At which strain along [010] under uniaxial stress does the volume per atom of MoB (Cmcm) come to 10.26 Å³, within 0.01 Å³? r2SCAN calculations in VASP were used to find out. The calculations could be set up at -1.6, -0.8, 0, +0.8 and +1.6 % and at no other settings.

The first run, at 0 %, gave 10.33 Å³. It was known that stretching a crystal usually gives it more volume. As the current value was too high, the search moved to -0.8 %, which gave 10.30 Å³. A linear estimate from the last two results put the target at about -1.87 %. The run was made at -1.6 %, the closest setting, and gave 10.26 Å³. This satisfied the target value, 10.26 Å³, within the tolerance. The search was stopped after three runs.

The runs described above are listed below in the order in which they were carried out.

| strain (%) | volume per atom (Å³) |
|---|---|
| 0 | 10.33 |
| -0.8 | 10.30 |
| -1.6 | 10.26 |